### Strain along [100] under uniaxial stress and the uniaxial stress of TiNbMo2 (Imm2)

At which strain along [100] under uniaxial stress does the uniaxial stress of TiNbMo2 (Imm2) reach 3.68 GPa, within 0.40 GPa? Calculations with PBE in CP2K answer this. The calculations can be done at -1.6, -0.8, +0.8 and +1.6 % only.

First, a run at −1.6 %. It gives −4.01 GPa. The current result is too low. Because more stretching needs more tensile stress, the search turned to +0.8 %, which gave 1.81 GPa. A straight line through the last two runs reaches the target at about +1.57 %. The nearest available setting is +1.6 %. It gives 3.53 GPa. This is close enough to the target of 3.68 GPa. The search stops here.